### Which of the crystals that contain arsenic has the wanted Debye temperature

Using MACE-MPA-0 in MACE 0.3.16, I went through 13 crystals that contain arsenic one at a time to find one with a Debye temperature of 176 K, allowing 10 K. For each candidate, the volume per atom from earlier calculations is shown in the table.

| candidate | structure | volume per atom (Å³) |
|---|---|---|
| Al3SbAsP | Imm2 | 24.22 |
| KAs2 | cubic Laves | 24.22 |
| In4AsP3 | R-3m | 21.67 |
| BeCdPb2As4 | I-42m | 26.83 |
| Al4B2As5P | Cm | 19.68 |
| Al3GaSbAs3 | Pmm2 | 24.91 |
| MgAs2O6 | P-42_1m | 10.30 |
| AlGaSbAs | P3m1 | 26.49 |
| Li4Mg4AsP3 | P-43m | 18.42 |
| Nb2Cd3As4 | P-43m | 24.75 |
| Ga3AsP2 | I-4m2 | 21.77 |
| VCoAs2 | Pmn2_1 | 14.67 |
| Zn2SiGeAs4 | Pc | 23.00 |

For crystals that contain arsenic, a larger volume per atom had mostly gone with a lower Debye temperature in earlier results. I chose candidates with that in mind.

The search began with KAs2, for which I got 244 K.

That was too high, so I took a crystal with a larger volume per atom next: BeCdPb2As4, with a volume per atom of 26.83 Å³. It gave 180 K.

That was within the tolerance of the target, so this crystal was the one I was looking for.